**Locating a given Debye temperature among crystals of space group R3**

The aim is to identify, among 13 crystals of space group R3, a crystal whose Debye temperature is 625.8 K to within 10.0 K. Candidates are calculated one after another with SevenNet-0 using SevenNet 0.13.0.

Listed below is the mean atomic mass of each candidate, which is known beforehand.

| candidate | mean atomic mass (u) |
|---|---|
| Mg2SiGeSe6 | 62.32 |
| Fe2RuBiO6 | 51.77 |
| Sc2AlGa3In2O12 | 37.38 |
| LuAl3O6 | 35.19 |
| In3AsO6 | 51.54 |
| Ti2RuBiO6 | 50.18 |
| GaBi3O6 | 79.27 |
| TiNi8Si6Ge | 47.41 |
| HfCd2SnO6 | 61.80 |
| Ga5InAs6 | 76.08 |
| TaNbMoP3 | 77.12 |
| Ti2ZnCdO6 | 36.95 |
| Li2TaBiO6 | 49.98 |

In earlier results for crystals of space group R3, the Debye temperature was mostly lower when the mean atomic mass was higher. This tendency is used to select among the candidates.

The search starts with Fe2RuBiO6, which gives 336.6 K.

Too low, so the search moves to a lower mean atomic mass. LuAl3O6, with 35.19 u, gives 626.6 K.

The search therefore ends with this crystal, having required two runs in total.